The target is a volume per atom of 21.80 Å³ for CuI (zinc blende), with a tolerance of 0.20 Å³. The share of I replaced by Br is varied, and each setting is calculated with PBEsol in Quantum ESPRESSO. Only the values 0, 25, 50, 75 and 100 % can be sampled in the calculations.

The search begins at 50 %, which gives 23.86 Å³. The value is too high. With one run, the direction is not yet known. A second run at 75 % gives 22.92 Å³. The last change helped but fell short. At 100 %, further along, the result is 21.80 Å³. The result is within the tolerance, so the search stops. In total we made three runs.